Among 10 crystals of three elements, the one with a minimum direct gap of 1.31 eV, within 0.20 eV, is sought. The minimum direct gap is calculated for one candidate at a time with LAK in VASP. All calculations were performed on structures previously relaxed with r2SCAN.

The table below summarizes the mean atomic mass of each candidate, which does not need to be calculated.

```
candidate,mean atomic mass (u)
ScInN2 (P4/nmm),47
YAsO4 (I4_1/a),38
YPtSb (half-Heusler),135
GaAlAs2 (Cm),62
W3MoO12 (Pmm2),52
ZnGe2O5 (P-1),36
SiGe4Sn (I-4m2),73
Ba3PtO4 (I4/mmm),84
TiGeO4 (P321),31
YTaO4 (P2_1),56
```

In earlier results for crystals of three elements, the mean atomic mass and the minimum direct gap mostly change in opposite directions. This relation, limited to crystals of three elements, served as a guide in the search.

The calculation for W3MoO12, chosen as the first candidate, gives 0.86 eV. With the result below the target, ScInN2 is selected next for its lower mean atomic mass of 47 u. This yields 1.23 eV. This crystal is thus the one sought, and no further candidates were calculated. In total, two runs were made.